The objective is a volume per atom of 19.211 Å³ for Cu5PtSn6 (C2/m), to within 0.030 Å³, by adjusting the biaxial strain in the (001) plane. Each run is a PBEsol calculation in GPAW. Calculations are available only at the following settings: 0, +1, +2 and +3 %.

At 0 %, the initial run gives 18.594 Å³.

The value so far is too low. Since stretching a crystal usually gives it more volume, the next run uses +2 %, which gives 19.010 Å³.

Using a linear estimate from the last two runs, the target lies at about +3.0 %. The nearest available setting, +3 %, gives 19.226 Å³.

This is within the tolerance of the target, and the search ends.

A summary of the runs, arranged in the order in which they were made, is given in the following table.

```
strain (%)  volume per atom (Å³)
0                         18.594
2                         19.010
3                         19.226
```